## The biaxial strain in the (0001) plane at which WMoTe3Se (P3m1) attains a given mean nearest-neighbour distance

At what biaxial strain in the (0001) plane does the mean nearest-neighbour distance of WMoTe3Se (P3m1) come to 2.670 Å, within 0.001 Å? This is settled by calculations with rev-vdW-DF2 in VASP. No settings other than -2.4, -1.6, -0.8 and 0 % were accessible to the calculations.

A first calculation at 0 % gives 2.675 Å.

The value so far is too high. Since stretching a crystal usually moves its atoms apart, the next setting is -1.6 %, which gives 2.665 Å.

Drawn through the last two runs, a straight line meets the target at about -0.80 %. The next run is at -0.8 %, the nearest setting, and gives 2.670 Å.

The result meets the target of 2.670 Å within the tolerance, so the search stops here.